This search determines the strain along [0001] under uniaxial stress that brings the Poisson's ratio of AlBSbP (P3m1) to 0.2144, within 0.0010. Calculations use PBEsol and are performed in Quantum ESPRESSO. Runs are available only at the following settings: 0, +0.8, +1.6 and +2.4 %.

The first run is made at 0 % and gives 0.2343. Run 1 was made at an extreme setting, and its result was too high. The search therefore continues on one side only, with +1.6 %. Result: 0.2214.

A straight line through the two most recent results crosses the target at approximately +2.47 %. Calculated at +2.4 %: 0.2147. This value lies within the tolerance around the target of 0.2144, so the search stops here.